We search 11 crystals of four elements for a longitudinal speed of sound of 2.6 km/s within 0.1 km/s, running PET-OMAD-S in UPET for one candidate after another. For each candidate, the mean nearest-neighbour distance is already known from previous calculations:

| candidate | mean nearest-neighbour distance (Å) |
|---|---|
| ZrMo3C2N2 (P-3m1) | 2.178 |
| Pd4Te3Se4S (P1) | 2.528 |
| HfTi2TaSi8 (Pm) | 2.510 |
| HfTiCN (P3m1) | 2.184 |
| V3Al2WC2 (P3m1) | 2.193 |
| Ba2VInO6 (P4/mmm) | 2.124 |
| Al2Ga3InN6 (P3m1) | 1.936 |
| NbSiGeC (P3m1) | 2.095 |
| Ga2In2SbAs3 (Cm) | 2.532 |
| Hg2Pb6Se5S3 (Pm) | 2.726 |
| Al2In4PN5 (Cm) | 2.069 |

Among crystals of four elements, a larger mean nearest-neighbour distance has mostly gone with a lower longitudinal speed of sound in earlier results. The search uses this to pick candidates.

We start with HfTi2TaSi8. Its longitudinal speed of sound comes out as 6.4 km/s.

Since the value is too high, we choose Ga2In2SbAs3, whose mean nearest-neighbour distance is larger at 2.532 Å. The result is 4.0 km/s.

The result is above the target. We move to a larger mean nearest-neighbour distance and try Hg2Pb6Se5S3 (2.726 Å), which gives 2.6 km/s.

The search therefore ends here, with this crystal as the one sought.